This search determines the biaxial strain in the (0001) plane that gives K2TaNbO6 (R3m) a minimum direct gap of 3.494 eV within 0.005 eV. Each run is an HSE06 calculation in VASP. The crystal structures were relaxed with LDA before these calculations. Results can be obtained for -2.25, -1.5, -0.75 and 0 %, and for no setting in between or beyond.

Starting at 0 %, the result is 3.591 eV. The first run used the setting at one end of the range. Its value was too high. Only settings on one side are left, so -0.75 % is next. It gives 3.544 eV. A straight line through the last two runs reaches the target at about -1.55 %. The nearest available setting is -1.5 %, which gives 3.539 eV. Continuing in the same direction, the next run is at -2.25 % and yields 3.496 eV. The result lies close enough to the target of 3.494 eV, so no further run is needed.